**Identification of a crystal with a specified density among crystals that contain aluminium**

A crystal with a density of 4.216 g/cm³, within a tolerance of 0.100 g/cm³, is sought among 14 crystals that contain aluminium. Calculations are performed one crystal at a time, with r2SCAN in VASP 6.6.1.

The table below lists the candidates together with their mean atomic mass, which is available beforehand.

| candidate | structure | mean atomic mass (u) |
|---|---|---|
| AlGaBiAs | I2_12_12_1 | 95.15 |
| AlIn3P4 | Pm | 61.92 |
| YAlGaN3 | Imm2 | 37.94 |
| Nb3Al3C5 | P6_3/mmc | 38.16 |
| AlB5O | C2/m | 13.86 |
| ScAlO3 | cubic perovskite | 23.99 |
| Al5Sb2P3 | R3m | 47.14 |
| Al2InSb3 | Imm2 | 89.01 |
| YAl3N4 | P-43m | 28.23 |
| Hf2Al3 | Fdd2 | 87.59 |
| AlInSbAs | Pmm2 | 84.62 |
| Y2Sc5AlN8 | C222 | 33.85 |
| AlIn4P4N | R3m | 62.42 |
| AlGaIn2P4 | P-4m2 | 56.28 |

Among crystals that contain aluminium, a higher mean atomic mass has mostly been found together with a higher density in earlier results, and the search is guided accordingly. The search begins with Y2Sc5AlN8, giving 4.686 g/cm³. Since the value was above the target, ScAlO3 was tried next, with a lower mean atomic mass of 23.99 u. The result was 4.232 g/cm³. The result lies within the tolerance, and the crystal is taken as the one that was looked for.